Question: which of the 10 crystals of four elements has a maximum zone-centre phonon frequency without LO shift of 265.6 cm⁻¹, within 6.0 cm⁻¹? The maximum zone-centre phonon frequency without LO shift is calculated with rev-vdW-DF2 in CP2K, one candidate at a time.

For each candidate, the volume per atom is already available from earlier calculations:

<table>
<tr><th>candidate</th><th>volume per atom (Å³)</th></tr>
<tr><td>SrAlGeH (P3m1)</td><td>19.725</td></tr>
<tr><td>Zn2Cd2Te3Se (R3m)</td><td>31.133</td></tr>
<tr><td>K2Sn2SbP (P3m1)</td><td>33.681</td></tr>
<tr><td>HfSnTe2S2 (Imma)</td><td>28.116</td></tr>
<tr><td>LaYAl4Rh6 (P6/mmm)</td><td>17.317</td></tr>
<tr><td>ZrPtSe2S2 (P-3m1)</td><td>21.788</td></tr>
<tr><td>Rb2Sr2I3Cl3 (Pmmm)</td><td>43.793</td></tr>
<tr><td>In3SbAsP (Imm2)</td><td>30.735</td></tr>
<tr><td>Al2Ga2SbAs3 (P-4m2)</td><td>25.220</td></tr>
<tr><td>Ga3AuAs2Se2 (P-4m2)</td><td>24.658</td></tr>
</table>

Earlier results for crystals of four elements show that those with a larger volume per atom mostly have a lower maximum zone-centre phonon frequency without LO shift. This guides the choice among the candidates. Starting with SrAlGeH, the maximum zone-centre phonon frequency without LO shift comes out as 1208.3 cm⁻¹. Too high, so a crystal with a larger volume per atom is next: Rb2Sr2I3Cl3, with volume per atom 43.793 Å³. It gives 262.8 cm⁻¹. This crystal is the one sought, and the search ends.